Question: at what pressure is the band gap of WSnO5 (Pmn2_1) equal to 3.18 eV, within 0.01 eV? Method: PBE0@PBE calculations with GPAW. Before these calculations, the structures had been relaxed with a different method, r2SCAN. Only the settings 0, 3, 6 and 9 GPa are available for runs.

At 0 GPa, the first result is 3.29 eV. The first result, taken at an end of the range, was too high. That leaves settings on one side only, so we go on with 3 GPa, which yields 3.23 eV. From the last two runs, a linear estimate puts the target at about 5.5 GPa. At 6 GPa, the nearest available setting, the result is 3.18 eV. This is within the tolerance, so the search stops here.

The runs described above appear below in the same order as they were made.

<table>
<tr><th>pressure (GPa)</th><th>band gap (eV)</th></tr>
<tr><td>0</td><td>3.29</td></tr>
<tr><td>3</td><td>3.23</td></tr>
<tr><td>6</td><td>3.18</td></tr>
</table>